**Search for the strain along [100] under uniaxial stress at which MgZnCd2Se4 (Amm2) reaches a given band gap**

At which strain along [100] under uniaxial stress does the band gap of MgZnCd2Se4 (Amm2) reach 0.914 eV, within 0.007 eV? Calculations with PBEsol in Quantum ESPRESSO answer this. Calculations can be run at -3.6, -2.4, -1.2 and 0 % and at no other settings.

The first run, at 0 %, gives 0.954 eV.

Result of the first run, at the edge of the range: too high. The search therefore moves to the only side left and runs -2.4 %, obtaining 0.871 eV.

Drawing a straight line through the last two runs puts the target at about -1.2 %. The run at -1.2 %, nearest to it, gives 0.917 eV.

That is close enough to 0.914 eV, and no further runs are made.

The complete list of runs, in chronological order, is as follows.

| strain (%) | band gap (eV) |
|---|---|
| 0 | 0.954 |
| -2.4 | 0.871 |
| -1.2 | 0.917 |